Among 9 crystals that contain hafnium, a crystal with a density of 6.753 g/cm³, within 0.200 g/cm³, was sought. The density was calculated for one candidate at a time with PBE in GPAW.

The candidates and their known values of mean atomic mass are given in the table below.

| candidate | structure | mean atomic mass (u) |
|---|---|---|
| Hf2TaC2N | P-3m1 | 96.0 |
| Hf3NbO8 | Cmmm | 63.0 |
| HfTiO4 | P2_1/c | 48.4 |
| Hf3N4 | I-43d | 84.5 |
| HfP | NiAs type | 104.7 |
| HfAl3Co4 | Im-3m | 61.9 |
| HfZn5Ni | P4/mmm | 80.6 |
| Hf2S | P6_3/mmc | 129.7 |
| HfTiSe4 | Pm | 90.4 |

Within crystals that contain hafnium, earlier results link a higher mean atomic mass to a higher density in most cases. The candidates were chosen on this basis. For HfZn5Ni, the first candidate, the calculated density is 8.435 g/cm³. To lower the result, a candidate with a lower mean atomic mass was selected: HfAl3Co4, with 61.9 u. It gives 8.022 g/cm³. The value lies above the target. HfTiO4, whose mean atomic mass is lower at 48.4 u, was calculated next and gives 6.828 g/cm³. This crystal meets the criterion, and the search stops here.